Which of 13 crystals that contain tantalum has a formation energy of -0.5315 eV/atom, within 0.1000 eV/atom? Calculations with SevenNet-0 in SevenNet are run for one candidate at a time.

For each candidate, earlier calculations provide the mean nearest-neighbour distance. They are summarised below.

| candidate | structure | mean nearest-neighbour distance (Å) |
|---|---|---|
| Ta6O13 | C2/m | 1.941 |
| Ta3NbO10 | Pmm2 | 1.951 |
| TaMoCN | R3m | 2.167 |
| HfTaSnO6 | Imm2 | 2.169 |
| Y2TaP3O | Immm | 2.422 |
| Ti3Ta3Si2C4 | P3m1 | 2.243 |
| Na2TaNbO6 | R3 | 2.030 |
| HfTaN2 | P3m1 | 2.036 |
| TaVW2 | Pmmm | 2.720 |
| ScTaO4 | C2/c | 1.962 |
| TaCu2Rh | P4/mmm | 2.690 |
| TaMnAlCo | F-43m | 2.588 |
| Hf2Ta3CrSb2 | Pm | 2.719 |

Among crystals that contain tantalum, the mean nearest-neighbour distance and the formation energy mostly rise together, according to earlier results. The search uses this relation. The calculation begins with TaCu2Rh and yields -0.0832 eV/atom. The target lies below this value. The next crystal should have a smaller mean nearest-neighbour distance, and TaMnAlCo, at 2.588 Å, is chosen. Its result is -0.4323 eV/atom. With this result the sought crystal is found. The search is complete.